Finding the pressure at which ZrTa3Nb4N8 (P3m1) reaches a target mean nearest-neighbour distance

At which pressure the mean nearest-neighbour distance of ZrTa3Nb4N8 (P3m1) comes to 2.199 Å, within 0.001 Å, is settled here by calculations with r2SCAN in VASP. Only the settings 0, 3, 6, 9 and 12 GPa were available for the runs.

Starting at 0 GPa, the calculation gives 2.207 Å. It is known that pressure usually brings the atoms closer together. With the present value too high, the next run therefore uses 6 GPa, which yields 2.195 Å. From a straight line through the last two points, about 4.0 GPa should reach the target. Running at the nearest setting, 3 GPa, gives 2.201 Å. No setting reaches the target. The neighbouring settings 3 GPa and 6 GPa give results on either side of 2.199 Å, but neither lies within the tolerance. The closer of the two is 3 GPa, with 2.201 Å. A straight line between the two results reaches the target at about 4.0 GPa.